**Finding the pressure at which ZnO (Pm-3n) reaches a given volume per atom**

At what pressure does the volume per atom of ZnO (Pm-3n) reach 13.94 Å³, within 0.07 Å³? To be settled by PBE calculations in the unnamed plane-wave code. The available settings are -2, -1, 0, 0.3, 0.7, 1.5, 3, 5 and 10 GPa. No runs are possible between or beyond them.

The first calculation, at 0.7 GPa, comes out at 14.99 Å³. 5 GPa next, because the value is too high and pressure lowers the volume per atom. Result: 14.44 Å³. Drawing a straight line through the last two points puts the target near 8.91 GPa. The closest setting on offer is 10 GPa. Result: 13.92 Å³. 13.92 Å³ at 10 GPa meets the target of 13.94 Å³. Done in three runs.